Goal: among 10 crystals that contain tin, find one with a formation energy of -2.27 eV/atom (tolerance 0.10 eV/atom). Each candidate is calculated separately in VASP 6.6.1 at the TPSS level. Each candidate already has a calculated volume per atom. These are:

```
candidate            structure  volume per atom (Å³)
GeSnO4                  I4_1md                  11.1
In2AuSn2                  I4mm                  24.4
TiSn2Pb3O9                  Pm                  13.5
Si3Sn                    P-4m2                  23.7
Y4HfTi2SnO14              C2/m                  12.4
TiSnPb2O6                 I4mm                  13.1
Si4GeSn3                    P2                  26.0
SrSnO3        cubic perovskite                  13.7
Y4Hf2TiSnO14              C2/m                  12.7
MgAgSn            half-Heusler                  22.9
```

Guide for the choice: in earlier results for crystals that contain tin, volume per atom and formation energy mostly rise together. The first calculation, for Y4Hf2TiSnO14, gives -3.34 eV/atom. The result is below target. Next comes SrSnO3, whose volume per atom is larger at 13.7 Å³, and it gives -2.27 eV/atom. This is the crystal that was looked for, so the search stops here.